# Search over biaxial strain in the (001) plane for a set band gap of Mo2SeS3 (P2_1/m)

The question is which biaxial strain in the (001) plane brings the band gap of Mo2SeS3 (P2_1/m) to 1.06 eV, within 0.03 eV. Calculations with GLLB-SC in GPAW answer it. All crystal structures come from an earlier relaxation with r2SCAN+D3(BJ). The set of possible settings is limited to -2.4, -1.2, 0, +1.2 and +2.4 %.

Starting at 0 % yields 1.27 eV.

The value exceeds the target. One run cannot show which way to go. A second run at +1.2 % gives 1.06 eV.

This matches the target within the tolerance. The search ends here.